## Screening crystals of space group Cm by effective electron mass

Which of 12 crystals of space group Cm has an effective electron mass of 0.495 mₑ, within 0.010 mₑ? We calculate the effective electron mass with r2SCAN in VASP 6.6.1, one candidate after another. The table below collects the minimum direct gap of every candidate from earlier calculations.

```
candidate       minimum direct gap (eV)
Sc2Al3InCd3O12                    2.397
YSc2In3N6                         1.519
AlIn6As6P                         0.461
Rb2Au2I5Cl                        0.793
ZnSiO3                            1.373
AlGaIn4P6                         1.433
Hf2Sn2SeS7                        0.607
Al5GaP4N2                         0.663
Ba4Y2ScSbSe10                     1.492
Y2In3BN6                          1.099
Y2HfSiO7                          5.331
YSc2InN4                          1.791
```

Earlier results for crystals of space group Cm show that those with a larger minimum direct gap mostly have a larger effective electron mass. This guides the choice of candidates.

We calculate Hf2Sn2SeS7 first and obtain 0.269 mₑ.

The value falls short of the target, so we move to Sc2Al3InCd3O12, whose minimum direct gap of 2.397 eV is larger. It gives 0.413 mₑ.

To bring the result up, we take a crystal with a larger minimum direct gap, namely Y2HfSiO7 at 5.331 eV. Its result is 0.492 mₑ.

The value lies within the tolerance, so this is the crystal in question and no further candidates need checking.